**Locating the biaxial strain in its plane that yields a desired film height for WMoO6 (single layer)**

This section locates the biaxial strain in its plane at which the calculated film height of WMoO6 (single layer) equals 6.32 Å, within 0.01 Å. All runs use LDA in SIESTA 5.4.2. Only the settings -1.5, -0.75, 0, +0.75 and +1.5 % are admissible for the calculations.

At 0 %, the initial calculation yields 6.28 Å. The value is too low. To learn which way to move, a second run at +0.75 % is made, giving 6.23 Å.

A linear estimate from the last two points places the target near −0.60 %. We run the closest setting, −0.75 %, and obtain 6.32 Å. This lies within the tolerance, and the search ends after three runs.